# Pressure and the lattice parameter a of KCl (rock salt)

This section asks one question. What pressure gives KCl (rock salt) a lattice parameter a of 5.86 Å, within 0.04 Å? Runs with PET-OMAD-S in UPET settle it. The available settings are 0, 2, 4 and 8 GPa. No others can be used.

The first run, at 0 GPa, gives 6.24 Å. A value that is too high calls for a change of setting. Since pressure usually shortens the lattice parameters, the change went toward 4 GPa. This gave 5.94 Å. The value moved the right way but has not reached the target. We continue to 8 GPa. It yields 5.76 Å. Two neighbouring settings, 4 GPa and 8 GPa, bracket the target of 5.86 Å. Their results both fall outside the tolerance. No other settings lie between them. The best is 4 GPa, with 5.94 Å. Interpolating in a straight line gives about 5.8 GPa.